This search covers 12 films with (111) faces. The goal is a work function of 4.67 eV, within 0.06 eV. Each candidate is calculated in turn with LDA in VASP. Each candidate has a known mean nearest-neighbour distance from previous calculations. The table shows these values.

| candidate | crystal structure | film | mean nearest-neighbour distance (Å) |
|---|---|---|---|
| InPd3(111) | Cu3Au type | 4.5 Å | 2.72 |
| In2Au(111) | – | 11 Å, In at the surface | 2.80 |
| NiSi2(111) | fluorite | 9.3 Å | 2.29 |
| NiRu2(111) | – | 13 Å, Ni at the surface | 2.54 |
| Ni5Pd2(111) | – | 14 Å, Pd at the surface | 2.42 |
| Mg3Cd(111) | – | 8 Å, Cd at the surface | 3.06 |
| Ni(111) | fcc | 13.8 Å | 2.41 |
| Fe2Ni5(111) | – | 14 Å, Fe at the surface | 2.42 |
| Al9Co5Ag6(111) | – | 11 Å, Ag at the surface | 2.48 |
| Al3Co(111) | – | 11 Å, Al at the surface | 2.53 |
| Fe(111) | bcc | 12.7 Å | 2.31 |
| LuMg3(111) | – | 10 Å, Lu at the surface | 3.10 |

Earlier results for films with (111) faces show a trend. Those with a larger mean nearest-neighbour distance mostly have a smaller work function. This trend guides the choice of candidates. The search starts with Fe(111). The result is 4.56 eV. This is too low. So a crystal with a smaller mean nearest-neighbour distance is next: NiSi2(111), with 2.29 Å. It gives 4.64 eV. This crystal meets the target. No further candidates were checked.